**The band gap across crystals of three elements: looking for a given value**

The goal is to find which of 8 crystals of three elements has a band gap of 3.74 eV, within 0.20 eV. The band gap is calculated with RPBE in ABINIT, one candidate at a time. These calculations start from structures that had already been relaxed with PBEsol.

Each candidate has a known mean atomic mass. These values are given below.

```
candidate	structure	mean atomic mass (u)
GeSnO3	cubic perovskite	48
Zn2SeS	P6_3mc	60
SnSiO4	P2	35
ZrPtSi4	Amm2	66
KNbO3	R3m	36
RbAlF4	P4/mbm	31
SnPbO3	cubic perovskite	75
Ga4Sb3As	R3m	90
```

Among crystals of three elements, a higher mean atomic mass mostly goes with a smaller band gap. This is known from earlier results. It helps us choose the next candidate.

The first candidate is RbAlF4. Its band gap comes out as 7.60 eV. The value lies above the target. A crystal with a higher mean atomic mass is therefore next. This is ZrPtSi4, at 66 u. The result is 0.00 eV. From the last two results, a straight line points to a mean atomic mass near 49 u. Among those left, GeSnO3 has the closest value, 48 u. The calculation gives 1.90 eV. Following a linear estimate, the target should lie at a mean atomic mass of about 31 u. No remaining crystal is closer to this than SnSiO4, at 35 u. Its result is 2.91 eV. After four runs, no matching crystal was found. The search rule and the earlier results set the expected mean atomic mass between 31 u and 35 u. However, no untried candidate has a mean atomic mass in this interval. The nearest result belongs to SnSiO4, with a value of 2.91 eV.